At which pressure does Co2Sn3Pb (Fmm2) attain a density of 10.49 g/cm³, within 0.03 g/cm³? r2SCAN+SOC calculations in the unnamed code address this. The accessible settings are limited to 0, 2, 4, 6 and 8 GPa.

Starting from 8 GPa, the result is 10.79 g/cm³.

Physical reasoning sets the next step: pressure raises the density. As the value is too high, the search continues at 4 GPa and obtains 10.47 g/cm³.

Agreement with the target of 10.49 g/cm³ is within the tolerance, which concludes the search after two runs.